Which of 11 crystals of space group I-4m2 has a band gap of 6.700 eV, within 0.060 eV? The band gap is calculated with PBE+D3(BJ) in GPAW, one candidate at a time. The crystal structures were relaxed beforehand with PBEsol.

Each candidate's mean atomic mass is already available, as the table shows.

```
candidate,mean atomic mass (u)
MgGaIn,69.62
SiO2,20.03
Al2InAsP2,50.94
Ga2InP3,57.86
Ga2InAs2P,72.51
MgGaCd,68.81
Ga2InSb2As,95.45
GaIn2P3,65.38
AlGa2Sb2P,73.49
AlGa2Sb3,88.62
In4Te2SeS,103.19
```

Earlier results for crystals of space group I-4m2 show that those with a higher mean atomic mass mostly have a smaller band gap. This guides the choice. Our first choice is MgGaCd, and its band gap is 0.000 eV. The value falls short of the target, which points to a crystal with a lower mean atomic mass. Al2InAsP2 has 50.94 u, and its calculation gives 1.536 eV. To bring the value up, we pick a crystal whose mean atomic mass is lower: SiO2, at 20.03 u. The result is 6.711 eV. The search is therefore complete after three runs, and this crystal is the answer.